## Target volume per atom of Cd3HgSe2S2 (Pmm2) and the biaxial strain in the (100) plane that yields it

Calculations with Stillinger-Weber in LAMMPS determine at which biaxial strain in the (100) plane the volume per atom of Cd3HgSe2S2 (Pmm2) comes to 26.346 Å³ within 0.050 Å³. The available settings are limited to -1.5, -0.75, 0, +0.75 and +1.5 %.

At -1.5 %, the first calculation yields 25.809 Å³. The current value is too low. Since stretching a crystal usually gives it more volume, the next run uses -0.75 % and gives 26.066 Å³. A straight line through the last two runs reaches the target at about +0.07 %. The nearest available setting is 0 %, which gives 26.320 Å³. This value is within the tolerance, which ends the search.